The task is to find, among 13 crystals that contain sulfur, a crystal whose band gap is 6.87 eV to within 0.20 eV. I run mBJ calculations in VASP 6.6.1 for one candidate after another. Before these calculations, I relaxed the crystal structures with PBEsol. I do not need to calculate the mean atomic mass. It is known for all candidates and listed here.

| candidate | structure | mean atomic mass (u) |
|---|---|---|
| HgS | P6_3mc | 116 |
| Cd2PbS3 | Imm2 | 88 |
| Lu4MgHgS8 | F-43m | 84 |
| In4Te2SeS | Fmm2 | 103 |
| Mg7Se6S | Imm2 | 48 |
| Na4Mg2SeS3 | Fmm2 | 32 |
| LiCrS2 | C2/m | 31 |
| InS | Pnnm | 73 |
| Mg6ZnS7 | R-3m | 31 |
| CdHg2S3 | Imm2 | 102 |
| NaYS2 | R-3m | 44 |
| K2ZnS2O6 | R-3m | 28 |
| Ge2Sb2Te3S2 | Cm | 93 |

For crystals that contain sulfur, earlier results suggest that the band gap is mostly smaller where the mean atomic mass is higher. I let this guide the search.

I begin the search with Mg6ZnS7 and obtain a band gap of 3.21 eV.

Since the value is too low, I choose a crystal with a lower mean atomic mass, namely K2ZnS2O6 at 28 u. Its result is 6.95 eV.

With this crystal I have found the one with 6.87 eV, after two runs in all.